Calculations with r2SCAN in VASP 6.6.1 serve to determine the pressure at which Al2NiCuRu2 (P4mm) reaches a lattice parameter c of 16.83 Å, within 0.02 Å. The accessible settings are limited to 0, 5, 10 and 20 GPa, and no intermediate values can be run.

The search starts at 0 GPa, which gives 17.25 Å. It is known that pressure usually shortens the lattice parameters. With the current value too high, the search moves to 10 GPa, and the run returns 17.03 Å. Drawing a straight line through the last two results points to about 19.1 GPa. At 20 GPa, the nearest setting available, the result is 16.84 Å. The search is complete, since this value is within the tolerance.